### Locating a crystal with a chosen electron affinity among sheets that contain bromine

We look for a crystal among 10 sheets that contain bromine whose electron affinity is 4.37 eV, to within 0.04 eV. Each candidate is calculated separately with r2SCAN+rVV10, using the unnamed code. The following table gives, for each candidate, the band gap as found in earlier calculations.

```
candidate,form,band gap (eV)
PbBr2,single layer,3.206
NiBr2,single layer,1.820
HfBrN,2 layers,2.522
CrSBr,single layer,1.124
AlBr3,3 layers,4.311
GeSnI2Br2,single layer,1.883
LiBiBr2Cl2,3 layers,3.036
PbIBr,single layer,2.819
CrBr2,2 layers,0.881
MoTe4Br,2 layers,1.155
```

The choice is guided by earlier results for sheets that contain bromine. In those, crystals with a larger band gap mostly show a smaller electron affinity.

The first candidate is GeSnI2Br2. Its electron affinity comes out as 4.09 eV.

The value falls short of the target. A candidate with a smaller band gap is MoTe4Br (1.155 eV), and its result is 4.01 eV.

MoTe4Br does not follow the rule of thumb: its result lies further from the target. This shows that the band gap is not all that matters. The search continues. We are below the target and go to a smaller band gap: the calculation for CrBr2, with a band gap of 0.881 eV, yields 4.38 eV.

That meets the target of 4.37 eV, so the search stops with this crystal.